We want to find the pressure at which La2AlRuO6 (P4/mmm) has a volume per atom of 10.85 Å³, give or take 0.03 Å³. To get there we run PBEsol calculations in VASP. Keep in mind that runs are possible only at 0, 3, 6 and 12 GPa, and at no other setting.

First we try 0 GPa. The result is 11.42 Å³. The value so far is too high. We know that pressure lowers the volume per atom, so the next setting should be on the side this points to. That is 3 GPa, and it gives 11.26 Å³. Putting a straight line through the last two results puts the target at roughly 10.7 GPa. The closest setting is 12 GPa, and there we get 10.85 Å³. This result is close enough to the target of 10.85 Å³, which ends the search.

Here are all the runs described above, in the order they were made.

```
pressure (GPa),volume per atom (Å³)
0,11.42
3,11.26
12,10.85
```